Which of the crystals of space group Pm meets a set formation energy

Target: a formation energy of -1.576 eV/atom, within 0.100 eV/atom, from a pool of 14 crystals of space group Pm. Each run covers one candidate, using WC in SIESTA. Earlier calculations give the volume per atom of each candidate, listed below.

```
candidate,volume per atom (Å³)
Hf3Ta5Si8,15.727
Ga4AsP3,21.104
TaWTe3Se,24.361
Hf3Ti5Si8,15.525
MgZnCd2O4,14.019
TiPt4Si3,15.488
Hf2SiSnO8,11.259
ZrHfGe2O8,10.992
ZrHfCN,12.179
In4AsP3,26.428
TiNbV2O8,10.492
Al4AsP3,21.311
Ti2TaNbSi8,14.438
ZrHfTi2Si3Ge,16.235
```

The choice is guided by earlier results for crystals of space group Pm: where the volume per atom is larger, the formation energy is mostly higher as well.

First up is TaWTe3Se: -0.250 eV/atom.

Above target, so we choose a smaller volume per atom. ZrHfTi2Si3Ge (16.235 Å³) gives -0.830 eV/atom.

With the result too high, we turn to ZrHfCN, which has a smaller volume per atom (12.179 Å³). Result: -1.628 eV/atom.

With this result, the crystal that was looked for is found after three runs.